Among 10 crystals that contain bismuth, one with a formation energy of −1.53 eV/atom is wanted, to within 0.07 eV/atom. The formation energy is obtained for each candidate in turn with r2SCAN, using VASP 6.6.1. Earlier calculations provide the mean nearest-neighbour distance of every candidate, as listed in the following table.

```
candidate	mean nearest-neighbour distance (Å)
Ni6Sn2BiSb (Pmm2)	2.49
Cd2Ge2Bi2AsP (P1)	2.52
Ga2BiSe4 (P4/nnc)	2.50
Ta4Fe4Bi3Sb (P-43m)	2.59
RuPbBi2O6 (Pmm2)	2.07
TiFeBi2O6 (Amm2)	1.93
Rb3Bi (Fm-3m)	3.90
Rh2Bi (antifluorite)	2.67
V6BiSb3 (R3m)	2.67
InCu6Bi (Pmm2)	2.58
```

Earlier results for crystals that contain bismuth show that those with a larger mean nearest-neighbour distance mostly have a higher formation energy. This trend, which holds for crystals that contain bismuth, guides the choice of candidates.

The first calculation, for Ga2BiSe4, yields −0.64 eV/atom. This is too high, so the next candidate has a smaller mean nearest-neighbour distance: RuPbBi2O6, with 2.07 Å. It gives −1.00 eV/atom. The value is too high. A crystal with a smaller mean nearest-neighbour distance is taken next, TiFeBi2O6 (1.93 Å), and gives −1.89 eV/atom. Summary of the unsuccessful search: according to the rule used and the results to date, the required mean nearest-neighbour distance lies between 1.93 Å and 2.07 Å. No candidate left untried falls in that range. Closest value: −1.89 eV/atom, obtained for TiFeBi2O6.